## Finding the right biaxial strain in the (0001) plane for a target band gap of WS2 (P6_3/mmc)

At what biaxial strain in the (0001) plane is the band gap of WS2 (P6_3/mmc) equal to 0.964 eV, within 0.008 eV? We settle this with rVV10 calculations in the unnamed code. Calculations can be done at -1.5, 0, +1.5 and +3 % and at no other settings.

Our first calculation is at +1.5 %, and it gives 0.833 eV. That is too low, and one run cannot tell us which way to go, so we try +3 % next. It gives 0.567 eV.

The last step went the wrong way, and a run at 0 %, on the other side, gives 0.944 eV. That step went the right way but not far enough, so we go further, to −1.5 %. It gives 0.986 eV. The results for the neighbouring settings −1.5 % and 0 % bracket 0.964 eV, but both fall outside the tolerance. The nearest is 0 %, at 0.944 eV. If we interpolate in a straight line, the target sits at about −0.7 %.

The table below lists all the runs described above, in the order they were made.

```
strain (%)	band gap (eV)
1.5	0.833
3	0.567
0	0.944
-1.5	0.986
```